Calculations with HSE06+D3 in VASP 6.6.1 were used to determine the pressure at which Se2C (P4_2/mnm) attains a band gap of 2.472 eV, within 0.060 eV. Only the settings 0, 1, 2, 3 and 4 GPa are accessible in the present set of runs.

A first calculation at 4 GPa results in 1.986 eV. 2 GPa was tried next, because the first run, made at the end of the range of settings, gave a value that was too low and left candidates on one side only. It gave 2.453 eV. This lies within the tolerance, and the search for 2.472 eV ended after two runs.